# Finding the pressure that gives GeSnO4 (P321) the wanted density

The task is to find the pressure at which the density of GeSnO4 (P321) reaches 3.55 g/cm³, within 0.01 g/cm³. We answer this with r2SCAN calculations in VASP. The settings we are able to run are 0, 0.5, 1 and 2 GPa, and no others.

We start at 0 GPa and get 3.45 g/cm³.

The result so far is too low. Since pressure raises the density, the next run uses 0.5 GPa, which gives 3.50 g/cm³.

A linear estimate from the last two runs points to about 1.00 GPa. We take 1 GPa, the closest available setting, and get 3.55 g/cm³.

The result lies within the tolerance, which completes the search.